The question is this. At which biaxial strain in the (100) plane does the density of SiO2 (rutile) reach 4.366 g/cm³, within 0.005 g/cm³? Calculations with LDA in the unnamed code will answer it. Runs are possible at -1, -0.5, 0, +0.5 and +1 %, and at no other setting.

A first calculation at 0 % yields 4.343 g/cm³. The current value is too low. We recall that stretching a crystal usually lowers its density. This points to -1 % as the next setting, and the calculation gives 4.389 g/cm³. Drawing a straight line through the last two points, we expect the target near -0.50 %. The run at -0.5 %, the nearest setting, gives 4.366 g/cm³. That value falls within the tolerance, and the search stops here.